Screening point defects in crystals that contain nitrogen by maximum gap near the Fermi level

Target: a maximum gap near the Fermi level of 3.14 eV, within 0.10 eV, among 12 point defects in crystals that contain nitrogen. Candidates were calculated one by one with PBE in the unnamed plane-wave code. The table gives the distance to the site's neighbours of each candidate, taken from earlier calculations.

| candidate | crystal structure | defect | mean distance to neighbours (Å) |
|---|---|---|---|
| AlGa2N3 | P6_3mc | Pb-doped, cell of 36 atoms | 2.28 |
| GaInN2 | R-3m | Ge-doped, cell of 28 atoms | 2.11 |
| YScInN3 | Imm2 | Sn-doped, cell of 54 atoms | 2.33 |
| LaY4N5 | R-3m | Se-doped, cell of 30 atoms | 2.72 |
| ScAl2In3N6 | P31m | Sn-doped, cell of 36 atoms | 2.10 |
| GaAlN2 | P3m1 | Ge-doped, cell of 32 atoms | 1.99 |
| Al2GaN3 | Cm | Si-doped, cell of 36 atoms | 1.79 |
| SiGeSnN4 | Pm | V-doped, cell of 28 atoms | 1.87 |
| Sc5In2N7 | C2/m | C-doped, cell of 28 atoms | 2.30 |
| AlN | wurtzite | O-doped, cell of 48 atoms | 1.97 |
| HfGe5N8 | Pm | C-doped, cell of 28 atoms | 1.93 |
| Si5GeN8 | Pm | C-doped, cell of 42 atoms | 1.83 |

Among earlier results for point defects in crystals that contain nitrogen, those with a larger distance to the site's neighbours mostly have a smaller maximum gap near the Fermi level, which guides the choice here.

Starting with Sn-doped ScAl2In3N6, we obtain 1.16 eV. Below the target, hence a smaller distance to the site's neighbours: Si-doped Al2GaN3, with 1.79 Å, gives 3.14 eV. This meets the target of 3.14 eV, so it is the crystal in question.